This entry searches 13 lead-doped crystals for a substitution energy of 2.88 eV, within 0.20 eV. Each candidate is calculated in turn with MACE-MPA-0 in MACE.

The distances to the site's neighbours of the candidates come from earlier calculations. They are as follows.

```
candidate   crystal structure                      defect  mean distance to neighbours (Å)
Ga2Pt            antifluorite  Pb-doped, cell of 24 atoms                            2.895
InGaZnO4                  R3m  Pb-doped, cell of 28 atoms                            2.174
GeTe                      R3m  Pb-doped, cell of 54 atoms                            3.206
Nb3Bi                   Pm-3n  Pb-doped, cell of 32 atoms                            3.014
Sc3InN4                P4/mmm  Pb-doped, cell of 32 atoms                            2.359
Al2GaCo3               P4/mmm  Pb-doped, cell of 24 atoms                            2.590
TiAs                 P6_3/mmc  Pb-doped, cell of 32 atoms                            2.820
TiAl                   P4/mmm  Pb-doped, cell of 32 atoms                            2.923
TiTaMo6                P4/mmm  Pb-doped, cell of 32 atoms                            2.824
CuAsS                    Pnma  Pb-doped, cell of 48 atoms                            2.741
Zn2AlCuSe4              I-42m  Pb-doped, cell of 32 atoms                            2.824
TaNbC2                  P-6m2  Pb-doped, cell of 36 atoms                            2.302
MoN                  P6_3/mmc  Pb-doped, cell of 32 atoms                            2.410
```

Among lead-doped crystals, those with a larger distance to the site's neighbours mostly have a lower substitution energy. The search uses this as a guide.

Pb-doped TaNbC2 is calculated first. It gives 4.97 eV. This is too high. A crystal with a larger distance to the site's neighbours is next: Pb-doped CuAsS, with 2.741 Å. It gives 0.20 eV. By a straight line through the last two results, the target lies at a distance to the site's neighbours of about 2.494 Å. Among those not yet calculated, Pb-doped MoN is closest, with 2.410 Å. Its result is 6.27 eV. A straight line through the last two results puts the target at a distance to the site's neighbours of about 2.595 Å. Of the candidates left, Pb-doped Al2GaCo3 comes nearest, with 2.590 Å. It gives 2.95 eV. The crystal meets the target. No further candidates are needed.